We are looking for a crystal among 9 crystals that contain antimony whose linear thermal expansion coefficient at 300 K is 11.0 ×10⁻⁶/K to within 0.8 ×10⁻⁶/K. The linear thermal expansion coefficient at 300 K is calculated for one candidate after another, using PBEsol in Quantum ESPRESSO. Earlier calculations already give the bulk modulus of each candidate, as listed in the following table.

```
candidate              bulk modulus (GPa)
Sc4Sb3P (Pm-3m)                     78.08
Li3Sb (Fm-3m)                       33.98
ScPtSb (half-Heusler)              126.33
InSb (wurtzite)                     43.10
SrZnSbF (P4/nmm)                    51.61
KMgSb (P4/nmm)                      25.29
Ba2SbCl (R-3m)                      22.92
Sr3SbN (Pm-3m)                      50.37
LiZnSb (half-Heusler)               48.69
```

Among crystals that contain antimony, earlier results show that the linear thermal expansion coefficient at 300 K is mostly smaller when the bulk modulus is higher. This guided which candidate we tried. The first candidate is SrZnSbF, and its linear thermal expansion coefficient at 300 K comes out as 17.6 ×10⁻⁶/K. The result is above the target. Following the rule of thumb, we turn to a higher bulk modulus and try Sc4Sb3P (78.08 GPa), which gives 14.1 ×10⁻⁶/K. Since we are above the target, we look for a higher bulk modulus. For ScPtSb it is 126.33 GPa, and the result is 8.6 ×10⁻⁶/K. In all, three runs were made. Read together with the rule behind the search, their results put the bulk modulus of the wanted crystal between 78.08 GPa and 126.33 GPa. No remaining candidate has a bulk modulus in that range, so the search ends without a result. The closest was ScPtSb, at 8.6 ×10⁻⁶/K.